### Going through crystals that contain tungsten to match a product of resistivity and mean free path

Here we have 10 crystals that contain tungsten, and we want the one whose product of resistivity and mean free path is 6.758 ×10⁻¹⁶ Ω m², give or take 0.700 ×10⁻¹⁶ Ω m². The product of resistivity and mean free path of each candidate gets calculated with PBEsol in the unnamed code, one after the other. So we start from what earlier calculations give for the volume per atom of each candidate:

| candidate | structure | volume per atom (Å³) |
|---|---|---|
| NbW2 | CdI2 type | 16.18 |
| MgPt2W | P4/mmm | 15.29 |
| AlWCN | P3m1 | 11.73 |
| NbWSi4 | Cmmm | 13.88 |
| TiW2CN2 | P-6m2 | 9.92 |
| V2W | cubic Laves | 13.82 |
| WSi | WC type | 14.66 |
| NbW | P4/nmm | 16.46 |
| TiWN2 | P-6m2 | 9.73 |
| PtWMo2 | P4/mmm | 15.20 |

Because earlier results for crystals that contain tungsten show a larger volume per atom mostly paired with a smaller product of resistivity and mean free path, the volume per atom guides which candidate to try.

We start with AlWCN, whose product of resistivity and mean free path comes out as 23.136 ×10⁻¹⁶ Ω m². The result exceeds the target, and the search turns to a larger volume per atom. The choice is NbW2, at 16.18 Å³, which yields 7.904 ×10⁻¹⁶ Ω m². The value is too high. A crystal with a larger volume per atom is taken next, NbW (16.46 Å³), and gives 7.138 ×10⁻¹⁶ Ω m². This is the crystal that meets 6.758 ×10⁻¹⁶ Ω m², and we stop.